## Dependence of the density of states near the Fermi level of HfTe2 (CdI2 type) on share of Hf replaced by Nb

Calculations with SOGGA, performed in VASP 6.6.1, were used to establish at which share of Hf replaced by Nb the density of states near the Fermi level of HfTe2 (CdI2 type) came to 0.53 states/eV per atom within a tolerance of 0.02 states/eV per atom. Before these calculations, the structures were relaxed with r2SCAN+D3(BJ). The calculations were restricted to 0, 33.3, 66.7 and 100 %, and no other settings were available.

The search began at 100 %, where the result was 0.61 states/eV per atom.

Because the opening run sat at an extreme of the range and its result exceeded the target, the search continued from the one side left open. Setting 66.7 % was tried next and yielded 0.59 states/eV per atom.

The last step had gone in the right direction but not far enough, so the next run was made further on, at 0 %. It gave 0.30 states/eV per atom.

Since the target fell between the values at 0 % and 66.7 %, an intermediate setting, 33.3 %, was chosen next. The result was 0.54 states/eV per atom.

This met the target of 0.53 states/eV per atom within the tolerance, and no further runs were made.